### Identification of a crystal with a prescribed Debye temperature among crystals with the half-Heusler structure

Which of 12 crystals with the half-Heusler structure has a Debye temperature of 196.74 K, to within 10.00 K, is determined by calculating one candidate after another with PBE in VASP. The candidates are listed below together with their mean atomic masses, which are known in advance.

<table>
<tr><th>candidate</th><th>mean atomic mass (u)</th></tr>
<tr><td>YNiSb</td><td>89.8</td></tr>
<tr><td>ZrCoAs</td><td>75.0</td></tr>
<tr><td>TiNiSi</td><td>44.9</td></tr>
<tr><td>ZrPtGe</td><td>119.6</td></tr>
<tr><td>AlGaAu</td><td>97.9</td></tr>
<tr><td>TiNiSb</td><td>76.1</td></tr>
<tr><td>VNiSi</td><td>45.9</td></tr>
<tr><td>YRuBi</td><td>133.0</td></tr>
<tr><td>TiRuTe</td><td>92.2</td></tr>
<tr><td>LuPtBi</td><td>193.0</td></tr>
<tr><td>TiPtGe</td><td>105.2</td></tr>
<tr><td>HfPtGe</td><td>148.7</td></tr>
</table>

For crystals with the half-Heusler structure, a higher mean atomic mass has been found in earlier results to go mostly with a lower Debye temperature, and the selection was guided accordingly.

The search is started with YNiSb, which gives 335.95 K.

Since the value is too high, the search moves to a higher mean atomic mass. For HfPtGe, with 148.7 u, 272.08 K is obtained.

As the value exceeds the target, a candidate with a higher mean atomic mass is chosen, namely LuPtBi (193.0 u), which yields 202.35 K.

The target is met by LuPtBi, which gives 202.35 K. In total, three runs were required.